**The longitudinal speed of sound as a selection criterion for crystals that contain scandium**

Out of 12 crystals that contain scandium we seek one whose longitudinal speed of sound is 7.88 km/s to within 0.10 km/s, computing the longitudinal speed of sound for one candidate at a time with PET-MAD-S 1.6 in UPET. For each candidate, the table lists the volume per atom obtained in earlier calculations.

```
candidate	structure	volume per atom (Å³)
LiSc	CsCl type	21.2
ScBP2	C2/m	14.8
YScAlN3	C2/m	11.6
YSc2In3N6	P3m1	12.4
Y2Sc4AlGaN8	P1	11.7
Sc3In2N5	I4/mmm	11.9
ScAlN2	P4/mmm	10.0
Sc3AlN4	I4/mmm	10.6
Sc3Ga2InN6	C2	10.9
ThSc3As4	Pm-3m	23.0
YScAl4N6	Pm	10.5
Y2ScInN4	Cm	13.4
```

For crystals that contain scandium, earlier results suggest that the volume per atom and the longitudinal speed of sound mostly move in opposite directions. Candidates with a larger volume per atom are therefore expected to have a lower longitudinal speed of sound.

Candidate 1 is ThSc3As4, giving 5.38 km/s. Since the value is too low, the next crystal should have a smaller volume per atom. The choice is ScBP2, at 14.8 Å³, and it yields 7.66 km/s. Joining the last two results by a straight line gives a volume per atom of roughly 14.0 Å³ for the target. The nearest candidate left is Y2ScInN4 (13.4 Å³), and it gives 7.04 km/s. Y2ScInN4 takes the value further from the target, not closer, which shows that the volume per atom is only part of the picture. The search carries on. Since the value is too low, the next crystal should have a smaller volume per atom. The choice is Sc3Ga2InN6, at 10.9 Å³, and it yields 7.86 km/s. This value satisfies the tolerance, and the search among the crystals stops with this one.